### Choice of the pressure for a wanted volume per atom in Mo2PS2 (R-3m)

The volume per atom of Mo2PS2 (R-3m) is to be brought to 14.85 Å³, within 0.04 Å³. The required pressure is found by runs with PBE+D3(BJ), done in VASP 6.6.1. Available settings: 0, 1.5, 3, 4.5 and 6 GPa. No other settings can be run.

The starting point is 0 GPa. There, 15.71 Å³ is found.

1.5 GPa is chosen next. The reason is that the current value is too high and pressure lowers the volume per atom. The run at 1.5 GPa gives 15.41 Å³.

A straight line through the last two runs reaches the target at about 4.3 GPa. The nearest available setting is 4.5 GPa. It gives 14.96 Å³.

The step went the right way. It fell short, so 6 GPa is taken next. It gives 14.78 Å³.

No setting meets the tolerance. The target of 14.85 Å³ lies between the results of 4.5 GPa and 6 GPa, which are neighbours among the available settings. Neither result is close enough. The nearest is obtained with 6 GPa, at 14.78 Å³. A straight line between the two results reaches the target at about 5.4 GPa.